This search looks for the biaxial strain in the (010) plane that brings the in-plane stress of Al2InN3 (Cm) to -8.4 GPa (tolerance 0.8 GPa). Calculations use MACE-MPA-0 in MACE. The available settings are limited to -2.4, -1.2, +1.2 and +2.4 %, and the answer must be sought among these.

At -1.2 % the first run comes out at -4.2 GPa.

With the value too high and knowing that more stretching needs more tensile stress, we step over to -2.4 %. That run gives -8.1 GPa. This falls within the tolerance of the target, and the search ends after two runs.